**Setting the gap between filled and empty levels of MoSeS (sheet) through the choice of share of S replaced by P**

Target: a gap between filled and empty levels of 1.468 eV for MoSeS (sheet), give or take 0.080 eV. The setting to find is the share of S replaced by P. Calculations are done with PBE in GPAW. The available settings are 0, 8.33, 12.5 and 25 %. There are no runs at any other setting.

The first run is at 8.33 % and gives 0.077 eV. That is too low, and one run does not tell us which way to go. So a second run at 25 %: it gives 0.000 eV. Moving that way made it worse, so 0 % next, on the other side. Result: 1.500 eV. That is close enough to 1.468 eV, within the tolerance, so the search ends after three runs. Exactly 1.468 eV lies at about 0.19 %, interpolated between runs.